# A crystal among crystals with the Heusler structure with the target density

I went looking among 10 crystals with the Heusler structure for one with a density of 4.98 g/cm³ (tolerance 0.08 g/cm³), running the chgnet package with CHGNet 0.3.0 on one candidate after another.

The table below gives the mean atomic mass of each candidate, known before the search.

```
candidate  mean atomic mass (u)
VMn2Si                     47.2
MnNi2Sn                    72.8
MnPd2Ge                    85.1
MnAlRu2                    71.0
LiAl2Rh                    41.0
LiGa2Rh                    62.3
MnInNi2                    71.8
LiInAg2                    84.4
MnAlNi2                    49.8
FeCo2Si                    50.4
```

I chose with one rule in mind: for crystals with the Heusler structure, earlier results show the mean atomic mass and the density mostly rise together, so a higher mean atomic mass points to a higher density.

First up was MnInNi2, at 8.60 g/cm³. The result exceeded the target, and a candidate with a lower mean atomic mass was chosen, LiAl2Rh at 41.0 u. This gave 4.97 g/cm³. So this one fits, and I did not need to look further.